### Finding the thickness of a hydrogen-capped film with (110) faces that gives SnC (zinc blende) a target band gap

Target: a band gap of 4.6 eV for SnC (zinc blende), within 0.1 eV. Setting varied: thickness of a hydrogen-capped film with (110) faces. Each run is calculated with PBE0@PBE in GPAW 26.7.0. Before these calculations, all structures had been relaxed with r2SCAN. The workflow accepts 3.6, 5.3, 7.1 and 8.9 Å as settings and no others.

A first calculation at 8.9 Å gives 3.2 eV.

Only settings on one side of the first run remain, since that run sat at the end of the range and fell below the target. Running 5.3 Å gives 3.8 eV.

The last step was in the right direction but short of the target. The run at 3.6 Å yields 4.6 eV.

This value is close enough to the target, and the search stops here.